# Pressure as a route to a target shear modulus in VB2 (P6/mmm)

The question here is the pressure at which VB2 (P6/mmm) attains a shear modulus of 279 GPa, within 2 GPa, and it is answered by calculations with PBEsol in Quantum ESPRESSO 7.5. Runs could be performed at 0, 5, 10 and 15 GPa and at no other settings.

The first run, at 0 GPa, gives 256 GPa. With the first run placed at the extreme end of the range and its result too low, the search could only move in one direction. 5 GPa was therefore tried next, giving 268 GPa.

A straight line through the last two runs reaches the target at about 9.6 GPa. The nearest available setting is 10 GPa, which gives 279 GPa. That result is within the tolerance, and no further runs were needed.

Below, each of the runs described in this section is listed in the order in which it was made.

```json
[
  {"pressure (GPa)": 0, "shear modulus (GPa)": 256},
  {"pressure (GPa)": 5, "shear modulus (GPa)": 268},
  {"pressure (GPa)": 10, "shear modulus (GPa)": 279}
]
```